### Searching crystals that contain selenium for a crystal of given band gap

Goal: find, among 10 crystals that contain selenium, one with a band gap of 0.49 eV (±0.07 eV). Each candidate is calculated in turn with PBEsol in ABINIT 10.8.3. The crystal structures used here were relaxed with LDA first.

The table gives the mean atomic mass, known beforehand for all candidates.

| candidate | structure | mean atomic mass (u) |
|---|---|---|
| Cd4TeSe2S | Pm | 95.91 |
| Zn8SeS7 | P3m1 | 51.65 |
| Cd2SeS | Pmn2_1 | 83.96 |
| MgZnSe2 | R3m | 61.91 |
| CdHgSeS | R3m | 106.01 |
| Cd4Se3S | Pmm2 | 89.83 |
| Hg4Te3Se | P-43m | 158.02 |
| K2SeO | P6_3mc | 43.29 |
| HgPbSeS | R3m | 129.71 |
| Cd4Te2SeS | Pmm2 | 101.98 |

Going by past results for crystals that contain selenium, those with a higher mean atomic mass mostly show a smaller band gap, and the candidate is chosen accordingly.

First up: Cd2SeS, giving 0.78 eV. Since the value is too high, the next candidate is Cd4Te2SeS, whose mean atomic mass is higher (101.98 u). Result: 0.46 eV. It matches 0.49 eV, which ends the search after two runs.